**Identifying a crystal with a prescribed minimum direct gap among crystals that contain gallium**

This section searches 10 crystals that contain gallium for one whose minimum direct gap equals 0.91 eV, allowing a deviation of 0.06 eV. Each candidate is calculated separately in VASP with PBE. The volume per atom of each candidate is known from earlier calculations and is listed in the following table.

\begin{tabular}{lrr}
\hline
candidate & structure & volume per atom (Å³) \\
\hline
Al2Ga5InN8 & Cm & 11.97 \\
ScGaN2 & P-4m2 & 13.24 \\
Ga4TeSe2S & Cm & 25.41 \\
Ga2InN3 & I4/mmm & 11.01 \\
Al5GaSb6 & P31m & 30.20 \\
Sc2GaInS6 & P-3m1 & 22.87 \\
Al2GaInP4 & P-42m & 22.13 \\
LuGa2InO6 & Cm & 12.46 \\
Ga3AsP2 & I-4m2 & 21.76 \\
ScGa2In3N6 & P3m1 & 14.41 \\
\hline
\end{tabular}

For crystals that contain gallium, previous results suggest that the volume per atom and the minimum direct gap tend to move in opposite directions: those with a larger volume per atom mostly have a smaller minimum direct gap. This serves as a guide in the present search.

As the first candidate, Al5GaSb6 is calculated, yielding a minimum direct gap of 0.69 eV.

Since the result falls short of the target, the next candidate is chosen with a smaller volume per atom. This is Ga4TeSe2S, with a volume per atom of 25.41 Å³, and its calculation yields 0.92 eV.

The deviation from the target lies within the tolerance. This crystal is accordingly the one sought, found after two runs.